We look for the thickness of a film with (010) faces at which the band gap of AlGa2N3 (Imm2) equals 2.09 eV, allowing a tolerance of 0.01 eV. The answer comes from calculations with revPBE in GPAW. All structures were first relaxed with PBE. Only then were the listed properties calculated, with a different method. Keep in mind that runs exist only for 4.8, 9.5, 14.3 and 19.1 Å, so the answer must be one of these settings.

A first calculation at 4.8 Å yields 1.33 eV. Run one used an extreme setting and fell short of the target. With only one direction left to try, 9.5 Å came next and gave 2.04 eV.

The direction was right but the step too short. A run further on, at 19.1 Å, gives 2.09 eV. That result is close enough to the target of 2.09 eV, and no further runs are needed.

All runs discussed so far are collected in the following table, in the order they were made.

\begin{tabular}{lr}
\hline
thickness (Å) & band gap (eV) \\
\hline
4.8 & 1.33 \\
9.5 & 2.04 \\
19.1 & 2.09 \\
\hline
\end{tabular}